**Finding the pressure that gives BaSe (rock salt) a chosen band gap**

For BaSe (rock salt), we look for the pressure that gives a band gap of 1.833 eV, to within 0.004 eV. Each run is a PBEsol calculation in VASP. We can carry out runs at 0, 0.5, 1 and 2 GPa and at no other settings.

Starting at 2 GPa, we find 1.749 eV. Starting at an end of the range gave a value that was too low. That leaves a single direction to search in, and the next choice is 1 GPa. It yields 1.791 eV. A straight line through the last two runs reaches the target at about 0.00 GPa. The nearest setting available is 0 GPa, which gives 1.835 eV. This result lies within the tolerance, which completes the search.